We want to find, among 11 films that contain indium, one whose surface energy is 0.28 J/m² to within 0.03 J/m². Each candidate is calculated in turn with SevenNet-l3i5 in SevenNet 0.13.0. Earlier calculations already give the mean nearest-neighbour distance of each candidate, as listed in the table below.

\begin{tabular}{lrrr}
\hline
candidate & crystal structure & film & mean nearest-neighbour distance (Å) \\
\hline
InCuTe2(110) & I-42d & 8.9 Å & 2.62 \\
InBiO3(100) & Pnma & 12.2 Å & 2.18 \\
In3SbAsP(11-20) & P3m1 & 4.4 Å & 2.64 \\
In2Pt(111) & antifluorite & 7.5 Å & 2.78 \\
AlInSbP(11-20) & R3m & 4.3 Å & 2.47 \\
Sc2Al2InN5(100) & C2/m & 13.2 Å & 2.05 \\
InAs(110) & zinc blende & 10.9 Å & 2.67 \\
InSb(110) & zinc blende & 4.6 Å & 2.84 \\
AlInCu2O4(10-10) & P-3m1 & 10.8 Å & 1.90 \\
ScInO3(0001) & R-3 & 9.6 Å & 2.08 \\
Ga4InSb5(11-20) & R3m & 6.7 Å & 2.67 \\
\hline
\end{tabular}

Earlier results for films that contain indium show that those with a larger mean nearest-neighbour distance mostly have a lower surface energy, and this guides which candidate to try next. For Sc2Al2InN5(100), the first candidate, the calculation yields 2.11 J/m². That is too high, so a crystal with a larger mean nearest-neighbour distance is next: In2Pt(111), whose mean nearest-neighbour distance is 2.78 Å. It gives 0.61 J/m². Because the result is too high, we choose InSb(110) next, whose mean nearest-neighbour distance of 2.84 Å is larger. Its value is 0.26 J/m². This crystal meets the tolerance, and the search closes after three runs.